### Search over share of Br replaced by Cl for a set band gap of CsCaBr3 (cubic perovskite)

The question is which share of Br replaced by Cl brings the band gap of CsCaBr3 (cubic perovskite) to 5.51 eV, within 0.02 eV. Calculations with r2SCAN in Quantum ESPRESSO answer it. The geometries are PBE-relaxed. Runs are possible only at 0, 16.7, 66.7, 83.3 and 100 %.

At 100 %, the first result is 5.96 eV. The first setting lay at the edge of the range. The resulting value was too high. The search could only continue in one direction. It continued with 83.3 %. The value there is 5.56 eV. The last step went the right way, but not far enough. The next run goes further, to 66.7 %. It gives 5.52 eV. The value falls inside the tolerance. The search took three runs in all.